**A search among crystals of space group R3m for a chosen maximum zone-centre phonon frequency without LO shift**

The question was which of 10 crystals of space group R3m has a maximum zone-centre phonon frequency without LO shift of 261.3 cm⁻¹, within 20.0 cm⁻¹. The maximum zone-centre phonon frequency without LO shift had to be calculated with PET-OMAD-S in UPET for one candidate at a time. For all candidates the mean atomic mass was already available, as follows:

```
candidate   mean atomic mass (u)
HfSiC2                      57.6
Ge11Pb3                    101.5
Ga3In4Sb7                  108.6
ZrHfAl4C5                   39.8
Ga4InAs2P3                  63.6
Ta3GeSnC3                   96.3
Mg5SeS4                     32.9
InB4Sb5                     76.7
Cd5Te4Se                   115.1
MgIrAs2                     91.6
```

For crystals of space group R3m, earlier results indicate that the maximum zone-centre phonon frequency without LO shift is mostly lower where the mean atomic mass is higher. The choice of candidates followed this.

The search began with ZrHfAl4C5, which gave 783.1 cm⁻¹.

The result being too high, the next candidate was Ge11Pb3, which has a higher mean atomic mass (101.5 u). It gave 261.9 cm⁻¹.

The search can stop here, as this crystal matches the target value, 261.3 cm⁻¹.